The search looks for the biaxial strain in the (001) plane that brings the in-plane stress of In2AsP (P-4m2) to −1.165 GPa within 0.200 GPa, using r2SCAN calculations in the unnamed code. Each run must use one of the following settings: -2.4, -1.2, +1.2 and +2.4 %.

Starting at +2.4 %, the result is 1.911 GPa.
The current value is too high. Since more stretching needs more tensile stress, the next run uses +1.2 %, which gives 0.993 GPa.
The linear estimate from the last two runs is about −1.6 %. The next run uses the nearest available setting, −1.2 %, and gives −1.073 GPa.
This meets the target −1.165 GPa within the tolerance. The search ends here, after three runs.